This search looks among 13 magnesium-doped crystals that contain oxygen for one whose change in volume per atom equals 1.920 %, within 0.100 %. Candidates are calculated one after the other with PET-OMat-S in UPET. The table below lists the distance to the site's neighbours of each candidate, taken from earlier calculations.

| candidate | crystal structure | defect | mean distance to neighbours (Å) |
|---|---|---|---|
| CsLiMoO4 | F-43m | Mg-doped, cell of 28 atoms | 1.94 |
| NaLuO2 | I4_1/amd | Mg-doped, cell of 32 atoms | 2.11 |
| AlGa2InO6 | R3 | Mg-doped, cell of 40 atoms | 2.09 |
| Zn3Cd2O5 | R3m | Mg-doped, cell of 30 atoms | 2.02 |
| Zn2CdO3 | P3m1 | Mg-doped, cell of 36 atoms | 2.02 |
| GaBO3 | R-3c | Mg-doped, cell of 40 atoms | 2.11 |
| Li4CrMoO8 | Amm2 | Mg-doped, cell of 28 atoms | 2.03 |
| ScInSi2O7 | C2 | Mg-doped, cell of 44 atoms | 2.17 |
| LiTaO3 | R3c | Mg-doped, cell of 40 atoms | 2.11 |
| Ti3NiO6 | R3 | Mg-doped, cell of 40 atoms | 2.11 |
| WO3 | P4/nmm | Mg-doped, cell of 32 atoms | 2.00 |
| Li6BrClO2 | P4/mmm | Mg-doped, cell of 30 atoms | 1.97 |
| Zn3GaInO6 | R3m | Mg-doped, cell of 44 atoms | 2.17 |

In earlier results for magnesium-doped crystals that contain oxygen, the change in volume per atom mostly falls as the distance to the site's neighbours rises, so that a larger distance to the site's neighbours goes with a smaller change in volume per atom. The candidates are chosen accordingly.

The first candidate is Mg-doped NaLuO2, with a calculated change in volume per atom of −0.811 %. Since the value is too low, a candidate with a smaller distance to the site's neighbours is chosen next. This is Mg-doped CsLiMoO4, whose distance to the site's neighbours is 1.94 Å, and its result is 1.917 %. This crystal is the one that was looked for, so the search ends here.